Selecting among crystals that contain palladium by maximum atomic spin moment

To find which of 14 crystals that contain palladium has a maximum atomic spin moment of 3.20 μB within 0.08 μB, candidates are calculated singly with WC in FLEUR MaX-R8.1. Before these calculations, all structures had been relaxed with PBEsol. Below is the density of states near the Fermi level of each candidate, taken from earlier calculations.

| candidate | DOS within 0.2 eV of the Fermi level (states/eV per atom) |
|---|---|
| FeCo2Pd (C2/m) | 1.0 |
| CoNi6Pd (P4/mmm) | 1.4 |
| Co3Pd (Cu3Au type) | 1.1 |
| FePd3 (R-3m) | 1.0 |
| FeNi2Pd (R3m) | 1.2 |
| MnPd (P4/mmm) | 0.4 |
| MnFePdPt (Cmmm) | 1.0 |
| CoPd (WC type) | 1.0 |
| MnCoNiPd (Pmm2) | 0.9 |
| Co4PdPt2Ir (P2/m) | 1.1 |
| MnPd2Ge (Heusler) | 0.5 |
| FePd3 (C2/m) | 0.9 |
| MnFe2Pd5Pt2 (P4mm) | 1.0 |
| Co2Ni3Pd (P3m1) | 1.2 |

The choice among crystals that contain palladium is guided by earlier results. Within crystals that contain palladium, a higher density of states near the Fermi level mostly comes with a smaller maximum atomic spin moment.

First, Co3Pd is calculated: 1.79 μB.

The result falls short of the target. MnPd2Ge, whose density of states near the Fermi level is lower at 0.5 states/eV per atom, follows and gives 3.79 μB.

This is too high, so a crystal with a higher density of states near the Fermi level is next: MnCoNiPd, at 0.9 states/eV per atom. It gives 3.24 μB.

The crystal matches the target of 3.20 μB. The search ends after three runs.